### A crystal with the wanted refractive index among crystals that contain calcium

Goal: find which of 13 crystals that contain calcium has a refractive index of 1.377, within 0.020. Candidates are calculated one at a time with PBEsol in the unnamed plane-wave code. The band gap of each candidate is known from earlier calculations:

```
candidate            band gap (eV)
CaSeO4 (Cmcm)                 3.72
Ca2CdSe2F2 (P-4m2)            1.96
Ca2LiMg2B3N6 (Fmmm)           1.97
CaLa2Se4 (I-42d)              1.63
BaCaHf2O6 (Amm2)              3.71
Ca2PH3O6 (P-62m)              1.36
BaCaO4 (Cmmm)                 2.38
CaPb3F8 (Pm-3m)               4.43
Ca3MgSe4 (Imm2)               1.99
CaMg3C8 (Immm)                1.79
CaBr2 (Pnnm)                  4.51
CaTiO3 (R-3)                  3.72
CaSnF6 (Fm-3m)                5.65
```

In earlier results for crystals that contain calcium, the refractive index is mostly lower where the band gap is larger. This is used to pick candidates.

Run 1, BaCaHf2O6: 2.131. The result is above the target, so the next candidate has a larger band gap. CaBr2, at 4.51 eV, gives 1.821. Above target. The next candidate, CaSnF6, has a larger band gap of 5.65 eV and gives 1.389. This crystal is therefore the one looked for. Search complete after three runs.